I looked for a mean nearest-neighbour distance of 2.68 Å, within 0.03 Å, among 10 crystals that contain gallium. Each candidate was calculated in turn, using r2SCAN in the unnamed code. Here are the candidates with their known mean atomic masses:

```json
[
  {"candidate": "ScGa3N4", "structure": "P-43m", "mean atomic mass (u)": 39},
  {"candidate": "LiGaTe2", "structure": "I-42d", "mean atomic mass (u)": 83},
  {"candidate": "Ga3In2As2N3", "structure": "C2", "mean atomic mass (u)": 63},
  {"candidate": "Sc2Ga8Cu", "structure": "P4/mmm", "mean atomic mass (u)": 65},
  {"candidate": "V2Ga", "structure": "I4/mmm", "mean atomic mass (u)": 57},
  {"candidate": "Ga2PN", "structure": "P4/mmm", "mean atomic mass (u)": 46},
  {"candidate": "GaInTe3", "structure": "R32", "mean atomic mass (u)": 113},
  {"candidate": "GaIn5SbP5", "structure": "P3m1", "mean atomic mass (u)": 77},
  {"candidate": "GaAlP2", "structure": "Pmc2_1", "mean atomic mass (u)": 40},
  {"candidate": "GaAlN2", "structure": "R-3m", "mean atomic mass (u)": 31}
]
```

The choice follows a trend seen for crystals that contain gallium: where the mean atomic mass is higher, the mean nearest-neighbour distance is mostly larger too.

The first candidate was V2Ga. Its mean nearest-neighbour distance came out at 2.57 Å. The value was too low, so the next candidate needed a higher mean atomic mass. Sc2Ga8Cu has 65 u. Its result was 2.68 Å. The answer is Sc2Ga8Cu, with 2.68 Å. I needed two runs in total.